The transverse strain of MgO (P4_2/mnm) as a function of strain along [001] under uniaxial stress

At which strain along [001] under uniaxial stress does MgO (P4_2/mnm) have a transverse strain of -0.377 %, within 0.080 %? Calculations with LAK in VASP provide the answer. The calculations can only be run at the following settings: -2, -1, +1 and +2 %.

The first run, at -2 %, gives 0.792 %.

As a crystal that is stretched in one direction usually shrinks across it, and the present value is too high, the search moves towards +1 %. With this setting we obtain -0.413 %. Since this lies within the tolerance, no further runs are needed. In total the search took two runs.